**A target bulk modulus among crystals that contain cadmium**

The search covers 8 crystals that contain cadmium and seeks a bulk modulus of 39 GPa, within 4 GPa. Each step is one MACE-MPA-0 calculation in MACE. From earlier calculations, the candidates have the following mean nearest-neighbour distances:

```
candidate          mean nearest-neighbour distance (Å)
VCdN2 (R-3m)                                     2.147
AlGaCd3SnO8 (Cm)                                 2.022
MgAlGa3CdS8 (R3m)                                2.455
Cd7Se2S5 (R3m)                                   2.596
MgCdO2 (Cm)                                      2.051
Mg4CdTe5 (R3m)                                   2.815
Mg2ZnCdO4 (C2)                                   2.125
Cd4Te2SeS (Pmm2)                                 2.696
```

Guide: among crystals that contain cadmium, earlier results link a larger mean nearest-neighbour distance with a lower bulk modulus in most cases.

1. First candidate: AlGaCd3SnO8, with 135 GPa.
2. The value exceeds the target, so the choice moves to a larger mean nearest-neighbour distance. Cd7Se2S5 (2.596 Å) gives 47 GPa.
3. The last two results give a linear estimate of about 2.648 Å for the mean nearest-neighbour distance. Among the rest, Cd4Te2SeS (2.696 Å) is nearest. It gives 39 GPa.

With this result the target 39 GPa is met, and this crystal is the answer.